**Screening films with (010) faces for a specified ionisation energy**

Sought: one of 11 films with (010) faces with an ionisation energy of 8.025 eV, within 0.100 eV. Candidates are calculated one at a time with MS2 in VASP. All calculations used structures relaxed earlier with r2SCAN. For each candidate, the band gap from earlier calculations is:

| candidate | crystal structure | film | band gap (eV) |
|---|---|---|---|
| GeSnSb2Te5(010) | Cm | 12.4 Å | 0.6 |
| Ca2PbO4(010) | Pbam | 9.7 Å | 1.8 |
| Zn2SnO4(010) | Pbam | 14.6 Å | 1.5 |
| AlIn2SbAs2(010) | Imm2 | 8.6 Å | 0.8 |
| Tl3AsSe2S(010) | Cm | 14.4 Å | 1.2 |
| NaMoO3F(010) | P2_1/m | 7.4 Å | 3.4 |
| Al4AsP3(010) | Cm | 9.8 Å | 1.3 |
| ZnWO4(010) | P2/c | 11.4 Å | 3.1 |
| NaNO2(010) | Imm2 | 10.8 Å | 2.4 |
| TaVO5(010) | P2_1/m | 9.3 Å | 1.4 |
| Al4Sb2AsP(010) | Cm | 10.4 Å | 0.8 |

For films with (010) faces, earlier results link a larger band gap to a higher ionisation energy in most cases. The choice follows this rule. Starting with Zn2SnO4(010) gives an ionisation energy of 6.261 eV. The value lies below the target, so ZnWO4(010) is chosen for its larger band gap, 3.1 eV. It yields 7.258 eV. The result lies below the target, so NaMoO3F(010) is tried next, as its band gap is larger (3.4 eV). It gives 8.309 eV. The search ended without a match. From the results and the search rule, the wanted crystal should have a band gap between 3.1 eV and 3.4 eV, but no untried candidate falls in that range. The closest result was that of NaMoO3F(010), at 8.309 eV.